Here we search for the share of S replaced by Se that gives InS (R-3m) a mean nearest-neighbour distance of 2.5273 Å, within 0.0030 Å. Each run is a calculation with HSE06+D3 in VASP 6.6.1. We can only run the calculations at the following settings: 0, 12.5, 62.5, 87.5 and 100 %. Values in between are not available.

The first run, at 62.5 %, gives 2.5656 Å. Since the value is too high and we do not yet know which way to go, we add a run at 100 %, which gives 2.6418 Å. The last change went in the wrong direction. On the other side, at 0 %, the result is 2.5174 Å. A straight line through the last two runs reaches the target at about 8 %. The nearest setting available is 12.5 %, and it gives 2.5257 Å. Good, that lies within the tolerance of the target value. The search ends here.